**Crystals of space group Pmm2 screened for a target mean nearest-neighbour distance**

Calculations with SevenNet-l3i5 in SevenNet are used to identify which of 11 crystals of space group Pmm2 has a mean nearest-neighbour distance of 2.766 Å, to within 0.030 Å. They are done one candidate at a time. The candidates and their known mean atomic mass are as follows.

| candidate | mean atomic mass (u) |
|---|---|
| KNaHf4Bi2O12 | 69 |
| TlCdAg2 | 133 |
| HfTiNb2O8 | 45 |
| ScTaSn2O6 | 56 |
| Ga2Cd3Pt3 | 133 |
| Fe3CoNi5Pt3 | 92 |
| Al3GaAs2P2 | 45 |
| CrW3O12 | 50 |
| Ag3Pt3SnSb | 144 |
| In3As2P | 88 |
| Sc2SnPbO6 | 51 |

For crystals of space group Pmm2, earlier results indicate that a higher mean atomic mass mostly goes with a larger mean nearest-neighbour distance, and the choice of candidates is guided by this.

The search opens with CrW3O12. Its mean nearest-neighbour distance is 1.825 Å.

Since the value lies below the target, Ag3Pt3SnSb follows, with its higher mean atomic mass of 144 u. It yields 2.764 Å.

With this value the target of 2.766 Å is met within the tolerance, and this crystal is taken as the one sought.